This section describes a search: at which pressure does the density of SrWO4 (I4_1/a) come to 6.728 g/cm³, within 0.030 g/cm³? The calculations were done with PBEsol, using VASP 6.6.1. Only the settings 0, 2, 4, 6 and 8 GPa can be computed, and the search is restricted to these values.

A first run at 0 GPa yields 6.408 g/cm³. The result so far is too low, and pressure raises the density. On that basis the search continues with 4 GPa, which returns 6.738 g/cm³. This meets the target of 6.728 g/cm³ within the tolerance, so no further runs are needed.